Adjusting pressure to reach a given density in Sr2TiSnO6 (Fm-3m)

This search finds the pressure for which Sr2TiSnO6 (Fm-3m) reaches a density of 6.224 g/cm³, with a tolerance of 0.020 g/cm³. Runs use PBEsol in ABINIT 10.8.3. Permitted settings for the runs are 0, 5, 10 and 15 GPa. Intermediate values are not available.

A first calculation at 0 GPa yields 5.788 g/cm³.
The current value is too low, and pressure raises the density. The search therefore moves to 10 GPa. The result there is 6.096 g/cm³.
A linear estimate from the last two runs puts the target at about 14.2 GPa. The run at 15 GPa, the closest setting, gives 6.234 g/cm³.
With this result inside the tolerance, the search ends. It took three runs.